Finding the biaxial strain in the (0001) plane that gives Ta2Nb3N5 (P-6m2) the volume per atom we want

The question here is at which biaxial strain in the (0001) plane the volume per atom of Ta2Nb3N5 (P-6m2) reaches 10.934 Å³, within 0.020 Å³. We'll answer it with PBE calculations in VASP 6.6.1. We can only run it at -2.25, -1.5, -0.75 and 0 %, so those are the settings to pick from.

We start at -2.25 % and get 10.541 Å³. So far the result is too low. The physics helps here: stretching a crystal usually gives it more volume. Following that, we pick -1.5 %, which comes out at 10.672 Å³. A straight line through the last two runs hits the target at about 0.00 %. The nearest setting we can use is 0 %, which gives 10.939 Å³. This result meets the target within the tolerance, and with three runs made, we're finished.